The biaxial strain in the (0001) plane at which the minimum direct gap of AlGaIn2P4 (R3m) reaches 2.482 eV, within 0.010 eV, was sought by calculations at the PBE0 level with VASP. The crystal structures had been relaxed beforehand with r2SCAN. The accessible settings are restricted to -1.6, -0.8, 0, +0.8 and +1.6 %, and no runs are possible at any other value.

At 0 %, a value of 2.383 eV was obtained in the first run. The first value lies below the target. To establish which way to proceed, a second run was carried out at +0.8 %. The result was 2.320 eV. According to a straight line through the last two runs, the target lies at about −1.26 %. The closest setting available, −1.6 %, gave 2.478 eV. The target of 2.482 eV is thus met within the tolerance, and the search is ended after three runs.